At which biaxial strain in the (10-10) plane does the strain normal to the plane of Cd2Hg2SeS3 (P3m1) reach 1.0 %? We allow a tolerance of 0.2 % and find the answer with PBE calculations in the unnamed plane-wave code. Before we look for an answer, keep in mind that calculations can only be run at a fixed set of settings, namely -2, -1, +1 and +2 %.

As a starting point we choose -2 %, and the calculation gives 2.2 %. The value so far is too high. We know that a crystal that is stretched in a plane usually gets thinner across it, so the next setting should lie on the side this points to. We try +1 %, which gives -1.1 %. The last two runs define a straight line, and that line reaches the target near -0.9 %. The closest setting on offer is -1 %. It gives 1.1 %. This is close enough to the target of 1.0 %, so the search ends after three runs.